Finding the biaxial strain in the (010) plane that gives Sc3CoB2C2 (Imm2) the wanted mean nearest-neighbour distance

The question for this entry: at which biaxial strain in the (010) plane does the mean nearest-neighbour distance of Sc3CoB2C2 (Imm2) reach 1.9057 Å, within 0.0007 Å? We answer it with PBEsol calculations in VASP 6.6.1. Calculations can be done at -1, -0.5, 0, +0.5 and +1 %, and at no other setting.

We start at −1 % and get 1.9045 Å.

The current result is too low. It helps to recall that stretching a crystal usually moves its atoms apart. Following that, we moved to 0 %, with a result of 1.9112 Å.

The target lies between the results at −1 % and 0 %, so the next run is at −0.5 %, between the two. It gives 1.9079 Å.

We stop here with no setting that works. The results for −1 % and −0.5 % lie on either side of 1.9057 Å, and these two settings are next to each other, so there is nothing in between to try. Neither is within the tolerance. The closest is −1 %, giving 1.9045 Å, and a straight line between the two results crosses the target at about −0.82 %.